Which strain along [111] under uniaxial stress brings the transverse strain of MgTe (rock salt) to 0.25 %, give or take 0.05 %? The calculations below, done with PBE+D3(BJ) in VASP, settle it. As for the grid, it covers -2, -1, +1 and +2 % and nothing in between, since no other settings could be run.

I began at -2 % and got 0.52 %. Here the physics helps: a crystal that is stretched in one direction usually shrinks across it. With the current value too high, the search moves to +1 %, giving -0.24 %.

Based on a straight line through the previous two runs, about -0.9 % should do it. Running at -1 %, the nearest option, gives 0.25 %. Close enough: the result is within tolerance, and three runs were needed in total.